Choice of share of Pt replaced by Zr for a set density of states near the Fermi level of PtSi (Pnma)

Which share of Pt replaced by Zr gives PtSi (Pnma) a density of states near the Fermi level of 0.177 states/eV per atom? The tolerance is 0.009 states/eV per atom. Runs with HSEsol in the unnamed plane-wave code settle this. Only the settings 0, 6.25, 12.5 and 25 % are available for runs.

At 12.5 % the result is 0.264 states/eV per atom. The result is too high. A second point is needed to find the direction. At 25 % the value is 0.356 states/eV per atom. A straight line through the last two runs reaches the target at about 0.7 %. The nearest available setting is 0 %. It gives 0.180 states/eV per atom. The run at 0 % gives 0.180 states/eV per atom. This is close enough to 0.177 states/eV per atom. In total, three runs were needed.